The aim here is to find the biaxial strain in the (001) plane at which Ta (bcc) has a volume per atom of 18.715 Å³, give or take 0.020 Å³. Each run uses PBE in VASP 6.6.1. The available settings are limited to 0, +1, +2 and +3 %.

We start at 0 %, which gives 18.317 Å³.

So far the result is too low, and stretching a crystal usually gives it more volume. That points to +1 %, and the run there gives 18.458 Å³.

A straight line through the last two runs reaches the target at about +2.8 %. The nearest available setting is +3 %, which gives 18.709 Å³.

Close enough to 18.715 Å³, so no further runs are needed.